## Searching crystals that contain phosphorus for a target maximum zone-centre phonon frequency without LO shift

Here we go through 10 crystals that contain phosphorus, calculating the maximum zone-centre phonon frequency without LO shift of one at a time with PBEsol in GPAW, until one reaches 428.73 cm⁻¹ within 20.00 cm⁻¹. For guidance, the table below gives the known mean atomic mass of each candidate.

| candidate | structure | mean atomic mass (u) |
|---|---|---|
| Al3P2N | P3m1 | 26.2 |
| In2SbP | R-3m | 95.6 |
| In3SbAsP | Cm | 95.4 |
| Si2P2S | Cmc2_1 | 30.0 |
| AlBP2 | R3m | 24.9 |
| KNa2P | Heusler | 29.0 |
| Al5As4P | Imm2 | 46.6 |
| In3SbP2 | Imm2 | 88.0 |
| NaTi2PC | P4mm | 32.3 |
| AlTlAsP | Pmn2_1 | 84.3 |

For crystals that contain phosphorus, earlier results suggest that as the mean atomic mass rises, the maximum zone-centre phonon frequency without LO shift tends to fall. That helps in choosing which candidate to try. The first candidate is In2SbP, and its maximum zone-centre phonon frequency without LO shift comes out as 186.11 cm⁻¹. The result is below the target. Next is Al5As4P, with a lower mean atomic mass of 46.6 u, which gives 420.25 cm⁻¹. So this is the crystal that matches the target of 428.73 cm⁻¹, and the search ends.